**Finding the biaxial strain in the (0001) plane at which Ge (R-3) reaches a target volume per atom**

The goal is a volume per atom of 22.116 Å³ for Ge (R-3), within 0.040 Å³, by adjusting the biaxial strain in the (0001) plane. The runs below were done with PBE in the unnamed plane-wave code. Runs can be set up at 0, +0.8, +1.6 and +2.4 %, but not at any setting other than these.

I started at 0 %, which gives 21.608 Å³. The value so far is too low. Since stretching a crystal usually gives it more volume, the next setting to try is +0.8 %, which gives 21.849 Å³. The linear estimate from the last two runs is about +1.69 %. The nearest setting I can use is +1.6 %, and it gives 22.093 Å³. This result is close enough to 22.116 Å³, and the search ends after three runs.